## Tuning the strain normal to the plane of Al3Pd5 (Pbam) by biaxial strain in the (010) plane

For Al3Pd5 (Pbam), the question was at which biaxial strain in the (010) plane its strain normal to the plane would equal 3.3 %, to within 0.3 %. Runs with PET-OMat-S in UPET were made to answer it. The calculations were restricted to the settings -3, -1.5, +1.5 and +3 %, and no other values were accessible.

The first value obtained, at +1.5 %, was -1.5 %. The value so far was too low. Since a crystal that is stretched in a plane usually gets thinner across it, the next run used -3 %, which gave 3.3 %. This met the target within the tolerance, which concluded the search.